**Searching over shear strain between [100] and [010] for a target minimum direct gap in TiS3 (P2_1/m)**

The task is to find the shear strain between [100] and [010] at which TiS3 (P2_1/m) has a minimum direct gap of 5.83 eV. A result within 0.01 eV counts. We use LC-ωPBE in VASP. All structures had already been relaxed with HSE06+D3. The calculations here used those structures. The available settings are 0, +1.8, +3.6 and +5.4 %. No values in between can be computed here.

Run one, at 0 %, gives 5.86 eV. We started at the extreme setting. The value was too high. So we can only move in one direction, and +1.8 % comes next. It gives 5.83 eV. This is close enough to the target of 5.83 eV. We stop here.